Identifying a crystal of suitable elastic constant C44 among crystals of three elements

Which of 9 crystals of three elements has an elastic constant C44 of 109.02 GPa, within 6.00 GPa? The elastic constant C44 is calculated with PBEsol in the unnamed plane-wave code for one candidate at a time.

For each candidate, the volume per atom is known from earlier calculations and is given below.

\begin{tabular}{lrr}
\hline
candidate & structure & volume per atom (Å³) \\
\hline
TiAlN2 & P4/mmm & 8.917 \\
Ga2CdO4 & I-4 & 14.287 \\
Al4CuRh & I422 & 14.865 \\
BePbN2 & I-42d & 11.770 \\
Ta4WMo5 & P4/mmm & 16.155 \\
Hg5Te2Se3 & R3m & 31.064 \\
V6GeSn & Pm-3 & 13.865 \\
MgCdTe2 & P-3m1 & 26.600 \\
TaCrC2 & P4/mmm & 9.990 \\
\hline
\end{tabular}

Among crystals of three elements, a larger volume per atom mostly goes with a smaller value of elastic constant C44, according to earlier results. The search makes use of this.

First, Hg5Te2Se3 is calculated, giving an elastic constant C44 of 11.97 GPa. Too low a value calls for a smaller volume per atom, so Ta4WMo5 (16.155 Å³) follows. It gives 84.62 GPa. From a linear estimate, the target corresponds to a volume per atom of about 11.148 Å³. The search continues with BePbN2, whose volume per atom of 11.770 Å³ is nearest, and obtains 109.56 GPa. This crystal matches the target 109.02 GPa, so the search stops here after three runs.